The aim was to find the strain along [1-100] under uniaxial stress that brings the density of GaIn5Se5S (P3m1) to 5.21 g/cm³, within 0.01 g/cm³. I calculated it with SevenNet-l3i5+D3(BJ) in SevenNet 0.13.0. Only the settings -1.5, 0, +1.5 and +3 % are open to calculation here.

A first calculation at 0 % gives 5.24 g/cm³. The current value is too high. From physics, stretching a crystal usually lowers its density. The next setting is therefore +1.5 %, and there the value is 5.21 g/cm³. This is within the tolerance, so I ended the search here.